Aim: find the pressure at which Lu2ScAlO6 (I4/m) has a density of 8.171 g/cm³, within 0.030 g/cm³. The runs use r2SCAN in VASP. We can run at 0, 4, 8 and 16 GPa and at no other settings.

First run at 0 GPa: 7.846 g/cm³. Current result too low. Physically, pressure raises the density. That points towards 4 GPa, which returns 8.004 g/cm³. On a straight line through the last two results, the target would lie at about 8.2 GPa. The nearest setting to hand is 8 GPa. It gives 8.154 g/cm³. That is within the tolerance of the target, so the search stops here after three runs.